At which pressure does the volume per atom of La2TeS2 (I4/mmm) reach 27.7 Å³, within 0.2 Å³? Calculations with PBE+D3 in SIESTA 5.4.2 can answer this. Runs were possible at a fixed set of settings only. These were 0, 2, 4 and 6 GPa.

The search begins at 0 GPa, with a result of 30.0 Å³. It is known that pressure lowers the volume per atom. With the value too high, the search turns to 2 GPa. The result there is 28.7 Å³. Draw a straight line through the last two points. It reaches the target near 3.5 GPa. At 4 GPa, the nearest option, the result is 27.6 Å³. That meets the target of 27.7 Å³, so the search is over.

For reference, the table shows each run from the search above, in the order they were made.

```
pressure (GPa)  volume per atom (Å³)
0                               30.0
2                               28.7
4                               27.6
```